**Finding the shear strain between [001] and [010] that gives Al2Ga3InAs6 (C2) a target band gap**

At which shear strain between [001] and [010] does the band gap of Al2Ga3InAs6 (C2) reach 0.33 eV, within 0.01 eV? You answer this with PBE calculations in GPAW 26.7.0. You can run the calculation only at 0, +1.8, +3.6 and +5.4 %.

The first run, at 0 %, gives 0.53 eV.

The first value is too high, and the setting behind it already lies at the edge of the range. The remaining candidates all lie on one side, and +3.6 % comes next. It yields 0.41 eV.

A straight line through the last two runs reaches the target at about +6.0 %. The nearest available setting is +5.4 %, which gives 0.34 eV.

The value is within the tolerance, and the search ends after three runs.